This section looks for a surface energy of 1.075 J/m², to within 0.030 J/m², among 12 films that contain palladium. The surface energy of each candidate is computed separately with EAM in LAMMPS. For each candidate, the mean nearest-neighbour distance from earlier calculations is given in the table.

| candidate | crystal structure | film | mean nearest-neighbour distance (Å) |
|---|---|---|---|
| Co4Pd(010) | Immm | 5.3 Å | 2.51 |
| FeCo2Pd(110) | P4mm | 7.5 Å | 2.48 |
| Fe3NiPdPt(010) | Amm2 | 7.4 Å | 2.54 |
| NiAg2Pd(110) | Pmmm | 4.6 Å | 2.59 |
| AuPd(100) | P4/nmm | 7.2 Å | 2.70 |
| FeNiPd(010) | Imm2 | 5.3 Å | 2.54 |
| AgAu3Pd2(010) | C2/m | 12.8 Å | 2.75 |
| MgPd2Pt5(100) | I4/mmm | 7.8 Å | 2.69 |
| AgPd3(100) | I4/mmm | 7.8 Å | 2.73 |
| Ag3Pd(100) | Pnnm | 10.0 Å | 2.79 |
| Ni2PdPt(110) | Pmmm | 8.7 Å | 2.54 |
| Pd3Pt2(100) | C2/m | 8.1 Å | 2.67 |

The choice is guided by earlier results for films that contain palladium, in which a larger mean nearest-neighbour distance mostly coincides with a lower surface energy.

1. For the first candidate, Pd3Pt2(100), the surface energy comes out as 1.975 J/m².
2. This is too high, so a crystal with a larger mean nearest-neighbour distance is next: Ag3Pd(100), with a mean nearest-neighbour distance of 2.79 Å. It gives 1.080 J/m².

The target of 1.075 J/m² is met by Ag3Pd(100), with 1.080 J/m². The search took two runs.